The aim is to find the biaxial strain in the (001) plane at which FeNi2Pt3 (P2/m) has a strain normal to the plane of 0.878 %, to within 0.200 %. Runs are made with EAM in LAMMPS. The available settings are -1.6, -0.8, +0.8 and +1.6 %. Runs at other values are not possible.

At +1.6 % the result is −1.685 %. Current value: too low. Because a crystal that is stretched in a plane usually gets thinner across it, the search moves toward −0.8 %. Result: 0.853 %. The result falls within the tolerance. No further runs are needed.